## Screening of crystals of four elements for a target minimum direct gap

Which of 15 crystals of four elements has a minimum direct gap of 2.31 eV, within 0.10 eV? The minimum direct gap is calculated with optB88-vdW in VASP, one candidate at a time. Earlier calculations have given the volume per atom for every candidate. These values are collected below.

| candidate | structure | volume per atom (Å³) |
|---|---|---|
| AlGaCu2O4 | P-3m1 | 10.71 |
| SnPb5TeSe5 | P3m1 | 30.23 |
| K3NaTe2O8 | P-3m1 | 17.43 |
| KLiNb2O6 | R3 | 12.74 |
| HgPb2SeS2 | P-3m1 | 25.95 |
| ScZnAsSe | R3m | 26.09 |
| Li2NbPO6 | R3 | 9.62 |
| YScInN3 | P3m1 | 13.00 |
| HfPbSO2 | P4/mmm | 17.49 |
| InAgBrCl | Amm2 | 27.64 |
| InCuBrCl | Amm2 | 25.55 |
| Al4SeC2S | I-4 | 16.07 |
| BaZrAl2O6 | P4/mmm | 10.63 |
| BaAlSiH | P3m1 | 21.29 |
| Ba2LuSbO6 | Fm-3m | 14.87 |

In earlier results for crystals of four elements, the volume per atom and the minimum direct gap mostly change in opposite directions: a larger volume per atom is accompanied by a smaller minimum direct gap. The choice of candidates follows this trend. The search is begun with Li2NbPO6, for which 3.34 eV is obtained. The value exceeds the target. Next, K3NaTe2O8 is chosen for its larger volume per atom (17.43 Å³), and 2.37 eV is obtained. The crystal looked for is thus identified, its result matching the target of 2.31 eV.